**Finding the biaxial strain in the (0001) plane at which GaInN2 (P3m1) reaches a chosen phonon-limited electron mobility at 300 K**

Calculations with PBEsol in Quantum ESPRESSO 7.5 are used to find out which biaxial strain in the (0001) plane brings the phonon-limited electron mobility at 300 K of GaInN2 (P3m1) to 1665.1 cm²/(V s), to within 10.0 cm²/(V s). Mobilities combine HSE06 bands (VASP) with GGA electron–phonon couplings (Quantum ESPRESSO). Calculations can only be carried out at the following settings: -1.2, 0, +1.2 and +2.4 %.

A first run is made at 0 %, and it gives 1698.6 cm²/(V s).

This is higher than the target. To see which direction helps, a second run is made at +1.2 %, with a result of 1740.6 cm²/(V s).

The last two results suggest, using a straight line, that the target lies at about -1.0 %. The run at -1.2 %, the nearest available setting, gives 1629.3 cm²/(V s).

The target of 1665.1 cm²/(V s) lies between the results for -1.2 % and 0 %, which are neighbouring settings, but neither result is within the tolerance. The closest is 0 %, with 1698.6 cm²/(V s). A straight line between the two results reaches the target at about -0.6 %.